Finding the biaxial strain in the (0001) plane at which NaLiTa2O4 (P-3m1) reaches a target density

We look for the biaxial strain in the (0001) plane at which NaLiTa2O4 (P-3m1) has a density of 9.044 g/cm³. A difference of 0.020 g/cm³ is allowed. The runs use PBE in VASP. Only a fixed set of settings can be used. These are -0.8, 0, +0.8 and +1.6 %.

We start at +0.8 %. The result is 8.936 g/cm³. The last run gives a value that is too low. The next setting follows from the fact that stretching a crystal usually lowers its density. It is -0.8 %, and it gives 9.170 g/cm³. We draw a straight line through the last two results. It meets the target near +0.06 %. We run at 0 %, the closest setting, and get 9.052 g/cm³. That is within the tolerance, so the search stops here.